Searching crystals that contain potassium for a target longitudinal speed of sound

This section identifies which of 15 crystals that contain potassium has a longitudinal speed of sound of 7.336 km/s, within 0.200 km/s. We calculated candidates one by one with MACE-MPA-0 in MACE.

The candidates and their mean nearest-neighbour distance, taken from earlier calculations, are given below.

| candidate | mean nearest-neighbour distance (Å) |
|---|---|
| KHf2BiO6 (C2/m) | 2.10 |
| K2TaAsO6 (Fm-3m) | 2.07 |
| Rb2K2Br2O (I4/mmm) | 2.91 |
| K3NaTe2O6 (P-3) | 2.18 |
| K4ZnAsP (R3m) | 2.87 |
| K2NbRuO6 (Fm-3m) | 2.15 |
| CsKFe4As4 (Cmmm) | 2.57 |
| K2TaSbO6 (Fm-3m) | 2.18 |
| Rb2KTa2NbO9 (P3m1) | 2.11 |
| K2TaBiO6 (Fm-3m) | 2.21 |
| K3TaNb2O9 (Cm) | 2.10 |
| KTlAg6Se4 (Cm) | 2.77 |
| KNi2Sb2P2 (Immm) | 2.49 |
| K8TiPbO8 (P1) | 2.29 |
| KHf2BiO6 (Amm2) | 2.15 |

The choice of candidates followed a trend from earlier results for crystals that contain potassium. In these, the longitudinal speed of sound mostly falls as the mean nearest-neighbour distance rises.

The first calculation, for Rb2KTa2NbO9, gives 4.719 km/s.

The result falls short of the target. K2TaAsO6, with its smaller mean nearest-neighbour distance of 2.07 Å, gives 7.340 km/s.

The result lies within the tolerance. This crystal is the one sought for a target of 7.336 km/s, found after two runs.